This search aims to identify, among 11 crystals that contain indium, one whose maximum instantaneous d-shell moment equals 2.798 μB within 0.090 μB. The maximum instantaneous d-shell moment of each candidate is computed individually with PBEsol+DMFT in w2dynamics 1.1.5 on the bands of Quantum ESPRESSO 7.5. The geometries were not optimized with the present method. They had been relaxed with r2SCAN in advance. The calculations assume a paramagnet at 600 K. Earlier calculations provide the maximum lasting d-shell moment for every candidate. These values are given in the following table.

```
candidate  structure  max. lasting moment of a d shell (μB)
In2Ni6C        Fm-3m                                    0.0
VIn3O6            R3                                    2.0
In3Ni2Ag        Cmmm                                    0.1
InNi3       P6_3/mmc                                    0.2
TiMnInPt       F-43m                                    3.3
InFeCo2      Heusler                                    2.7
InNiSn        I4/mmm                                    0.0
InAuPd2       P4/mmm                                    0.0
YInCo2          Pmma                                    0.9
In2Ni3Sb      P6/mmm                                    0.1
InCuPd2      Heusler                                    0.0
```

Among crystals that contain indium, earlier results indicate that a larger maximum lasting d-shell moment mostly goes with a larger maximum instantaneous d-shell moment. The search uses this as a guide.

1. The first calculation concerns VIn3O6. Its maximum instantaneous d-shell moment comes out at 2.142 μB.
2. Since the value falls short of the target, the next candidate should have a larger maximum lasting d-shell moment. The calculation for InFeCo2, whose maximum lasting d-shell moment is 2.7 μB, gives 2.833 μB.

With this result inside the tolerance, the search identifies this crystal as the one sought.